# Lu2BiN (P4/nmm) and the pressure needed for a target volume per atom

This search asks which pressure gives Lu2BiN (P4/nmm) a volume per atom of 21.805 Å³, to within 0.090 Å³. Each step is an r2SCAN calculation in the unnamed code. We can compute the crystal only at 0, 2, 4 and 8 GPa.

The first run, at 4 GPa, gives 20.822 Å³. The value so far is too low. Since pressure lowers the volume per atom, the next run moves to 2 GPa, which gives 21.273 Å³. A linear estimate places the target around -0.4 GPa. We take the nearest setting, 0 GPa, and obtain 21.789 Å³. This one is within the tolerance, and the search finishes.